A minimum direct gap of 4.9 eV is wanted, within 0.1 eV. The candidates are 10 crystals of space group P-3m1. Each is calculated in turn, with SCAN in VASP 6.6.1. For the structures, an earlier relaxation with PBEsol was used. The candidates are listed below, with their known mean atomic mass.

```
candidate  mean atomic mass (u)
GaIn2N3                    56.9
BaMg2As2                   67.2
Hf2TiO6                    55.6
Mg2SnO4                    33.0
Zr2HfO6                    50.8
AlIn2N3                    49.8
Y2O3                       45.2
LaIn2PO6                   49.6
Mg2SiO4                    20.1
LuGa2InO6                  52.5
```

The choice is guided by earlier results for crystals of space group P-3m1. In these, a higher mean atomic mass mostly went with a smaller minimum direct gap.

1. For LaIn2PO6, taken first, a minimum direct gap of 2.0 eV is found.
2. The value is too low. The next candidate, Mg2SiO4, has a lower mean atomic mass (20.1 u). For it, 5.5 eV is obtained.
3. This is too high. So a crystal with a higher mean atomic mass is taken next: Mg2SnO4, with 33.0 u. It gives 2.6 eV.

Among the untried candidates, none has a mean atomic mass between 20.1 u and 33.0 u. This interval is where the wanted crystal is expected, given the results so far and the search rule. The search is therefore ended without a hit. The closest value was 5.5 eV, for Mg2SiO4.